# Which of the crystals that contain lithium has the wanted maximum zone-centre phonon frequency without LO shift

Goal: find, among 9 crystals that contain lithium, a crystal whose maximum zone-centre phonon frequency without LO shift is 472.12 cm⁻¹ within 10.00 cm⁻¹. Calculations use PBEsol in VASP 6.6.1, one candidate at a time.

From earlier runs, the volume per atom of each candidate is as follows.

| candidate | structure | volume per atom (Å³) |
|---|---|---|
| LiMgAuSn | F-43m | 17.96 |
| Li2NbBiO6 | R-3 | 11.22 |
| LiBeAs | P4/nmm | 14.17 |
| LiAgSe | half-Heusler | 19.34 |
| NaLiHgTe2 | P-4m2 | 30.14 |
| Li2RuSb2 | Cmcm | 20.93 |
| LiCuPbN2 | P-4m2 | 12.80 |
| LiHg2Bi | Heusler | 23.69 |
| LiCuCl2 | P4/mmm | 15.86 |

Previous data on crystals that contain lithium link a larger volume per atom to a lower maximum zone-centre phonon frequency without LO shift in most cases, and that steers which candidate comes next.

First candidate: Li2NbBiO6, with a maximum zone-centre phonon frequency without LO shift of 752.11 cm⁻¹.

Too high. Next is LiAgSe, which has a larger volume per atom (19.34 Å³), giving 236.74 cm⁻¹.

The linear estimate from the last two results is a volume per atom of about 15.63 Å³. Of the crystals left, LiCuCl2, at 15.86 Å³, is nearest, and it gives 246.21 cm⁻¹.

With the value too low, LiCuPbN2 comes next for its smaller volume per atom of 12.80 Å³, and it gives 476.21 cm⁻¹.

That matches the target within tolerance, and the search ends with this crystal.